This workflow looks for the thickness of a hydrogen-capped film with (111) faces that brings the band gap of Si (diamond) to 1.043 eV, allowing a deviation of 0.030 eV, and answers the question with LDA calculations in ABINIT. These calculations start from structures relaxed in a preceding step with PBEsol. No runs can be made between the listed settings, which are 6.3, 9.4, 12.5 and 15.7 Å.

A first calculation at 15.7 Å yields 0.798 eV. With the starting setting at the edge of what is available and its result below the target, the search can only proceed in one direction. It moves to 9.4 Å, where the calculation returns 1.028 eV. This meets the target within the allowed tolerance, and the search ends with two runs in total.